**Identifying crystals of space group P-43m with a target bulk modulus**

Which of 11 crystals of space group P-43m has a bulk modulus of 46.68 GPa, within 2.00 GPa? To answer this, the bulk modulus is calculated candidate by candidate at the PBEsol level using VASP. Previously computed values of the mean nearest-neighbour distance are collected for all candidates in the following table.

```json
[
  {"candidate": "Na3CaYSe4", "mean nearest-neighbour distance (Å)": 2.79},
  {"candidate": "TaCu3S4", "mean nearest-neighbour distance (Å)": 2.32},
  {"candidate": "Li2Zn3Te4", "mean nearest-neighbour distance (Å)": 2.66},
  {"candidate": "Hg3PbTe4", "mean nearest-neighbour distance (Å)": 2.87},
  {"candidate": "Mg3HgSe4", "mean nearest-neighbour distance (Å)": 2.58},
  {"candidate": "CdHg3Te4", "mean nearest-neighbour distance (Å)": 2.82},
  {"candidate": "NaSrIn3P4", "mean nearest-neighbour distance (Å)": 2.65},
  {"candidate": "In3BP4", "mean nearest-neighbour distance (Å)": 2.23},
  {"candidate": "CaMg7Ge4", "mean nearest-neighbour distance (Å)": 2.78},
  {"candidate": "Cd3HgS4", "mean nearest-neighbour distance (Å)": 2.53},
  {"candidate": "LuY3Ni4Sb4", "mean nearest-neighbour distance (Å)": 2.70}
]
```

Earlier results for crystals of space group P-43m indicate that those with a larger mean nearest-neighbour distance mostly have a lower bulk modulus, and this trend guides the choice of candidates. The search starts with Li2Zn3Te4, yielding 37.49 GPa. The result is below the target, so Mg3HgSe4, with a smaller mean nearest-neighbour distance of 2.58 Å, is calculated next and gives 48.50 GPa. This crystal therefore meets the criterion of 46.68 GPa, and the search concludes after two runs.